Finding the share of Al replaced by Ga that gives LiAlO2 (P4_12_12) a chosen lattice parameter a

My aim was to find the share of Al replaced by Ga for which the lattice parameter a of LiAlO2 (P4_12_12) comes to 5.3065 Å with an accuracy of 0.0070 Å. I did this with PBEsol in SIESTA 5.4.2. Only 0, 25, 50, 75 and 100 % could be used as settings in my runs.

I started at 75 % and got 5.2762 Å. The first result was too low. To see which direction would bring it up, I also calculated at 50 % and got 5.2432 Å. Using the last two runs for a linear estimate, I expected the target at roughly 98 %. At 100 %, the closest setting I had, the result was 5.3106 Å. Because this result is within the tolerance of the target, I did not need any further runs.